We want the pressure at which the lattice parameter c of Pd2Si (P-62m) reaches 3.5353 Å, within 0.0040 Å. PET-OMat-S calculations in UPET 0.3.1 answer this. Our data set gives results at 0, 2.5, 5 and 7.5 GPa only.

At 7.5 GPa the calculation gives 3.4504 Å. Our current result is too low. Because pressure usually shortens the lattice parameters, we choose 2.5 GPa next. That run gives 3.5098 Å.

Fit a straight line to the last two points. It predicts the target at about 0.4 GPa. At 0 GPa, the nearest setting, we obtain 3.5336 Å. The result is within the tolerance, so no further run is needed.

The table below gives the runs in the sequence they were made.

```
pressure (GPa)   c (Å)
7.5             3.4504
2.5             3.5098
0               3.5336
```